## NbAl4Mo (F222): finding the pressure that gives the wanted lattice parameter c

At which pressure does the lattice parameter c of NbAl4Mo (F222) reach 9.1395 Å, within 0.0100 Å? I answered this with PBE calculations in SIESTA 5.4.2. The only settings available for runs are 0, 5, 10 and 15 GPa.

First run: 15 GPa, result 8.9101 Å. The result so far is too low. Since pressure usually shortens the lattice parameters, I moved to 10 GPa, which gives 8.9814 Å. The linear estimate from the last two points is about -1.1 GPa. I ran the closest available setting, 0 GPa, and got 9.1463 Å. That is close enough to 9.1395 Å, so I ended the search here.